The goal is a band gap of 7.8 eV, to within 0.2 eV, among 11 crystals that contain calcium. Candidates are calculated one after another with RPBE in VASP. Structures were relaxed beforehand with PBE.

The mean atomic mass of each candidate, known beforehand, is listed below.

\begin{tabular}{lrr}
\hline
candidate & structure & mean atomic mass (u) \\
\hline
Cs3Rb2Ca2As3 & Imm2 & 87.46 \\
Ca2ZrSnO6 & Amm2 & 38.61 \\
BaCaTi2O6 & P4/mmm & 36.91 \\
Ca2ZrHfS6 & R3 & 54.22 \\
SrCaTiO4 & I4mm & 34.22 \\
SrCaCo2O4 & I4/mmm & 38.70 \\
Cs4RbCa2As3 & I4/mmm & 92.20 \\
SrCaRu2O6 & I-42m & 42.58 \\
Ca2ZnBi2 & Ibam & 112.70 \\
CaLiAlF6 & P312 & 20.89 \\
CaClF & P6\_3/mmc & 31.51 \\
\hline
\end{tabular}

Earlier results for crystals that contain calcium show that those with a higher mean atomic mass mostly have a smaller band gap. This guides the choice of candidates. The calculation for Cs3Rb2Ca2As3, the first candidate, yields 0.3 eV. The value falls short of the target, so the next candidate has a lower mean atomic mass. CaLiAlF6, at 20.89 u, gives 7.9 eV. The crystal fits the target 7.8 eV. The search is finished.